The goal is to find the pressure that gives Al4Ni (C2/m) a density of 3.94 g/cm³, within 0.02 g/cm³. Calculations with PET-OMat-S in UPET 0.3.1 are used for this. The calculations can only be done at 0, 5, 10 and 15 GPa.

The first calculation is at 0 GPa. The result is 3.76 g/cm³. So far the result is too low. Since pressure raises the density, the next setting should be 10 GPa. The run with 10 GPa gives 4.09 g/cm³. A linear estimate from the last two runs puts the target near 5.5 GPa. The closest setting I can use is 5 GPa. The result there is 3.94 g/cm³. The target of 3.94 g/cm³ is met within the tolerance. The search took three runs.